Among 13 crystals that contain copper, we look for one with a maximum zone-centre phonon frequency without LO shift of 229 cm⁻¹, within 3 cm⁻¹. Each candidate is calculated in turn, using EAM in LAMMPS 22 Jul 2025. We already have the volume per atom for each candidate from previous calculations:

| candidate | structure | volume per atom (Å³) |
|---|---|---|
| Cu3AgPt2 | Amm2 | 13.282 |
| Fe2Co3Cu3 | P4mm | 11.614 |
| CuAu7 | C2/m | 16.012 |
| CoNi2Cu | P4mm | 11.171 |
| Al3CuAg | P3m1 | 17.168 |
| Cu8Pt | I4/mmm | 11.673 |
| AlNiCuAu | F-43m | 14.035 |
| NiCu3Pt2 | Cm | 12.092 |
| Co2NiCu3 | P-3m1 | 11.439 |
| FeCu | R-3m | 11.846 |
| AlCuAg | half-Heusler | 17.467 |
| Cu5Ag | P4/mmm | 13.032 |
| FeCu3 | Cu3Au type | 11.927 |

The choice is guided by what earlier results show for crystals that contain copper, namely that a larger volume per atom mostly comes with a lower maximum zone-centre phonon frequency without LO shift.

We start with NiCu3Pt2, whose maximum zone-centre phonon frequency without LO shift comes out as 265 cm⁻¹. The value exceeds the target, so we turn to a crystal with a larger volume per atom. For AlNiCuAu, at 14.035 Å³, the result is 250 cm⁻¹. From a straight line through the last two results, the target should lie at a volume per atom of about 16.755 Å³. Among the remaining crystals, Al3CuAg is closest with 17.168 Å³. Its result is 288 cm⁻¹. The result for Al3CuAg moved away from the target, against the rule of thumb, so the volume per atom is evidently not all that counts. We continue the search. To bring the value down, we pick AlCuAg, whose volume per atom of 17.467 Å³ is larger. This yields 228 cm⁻¹. This result is within the tolerance of the target value, so the search stops, having needed four runs.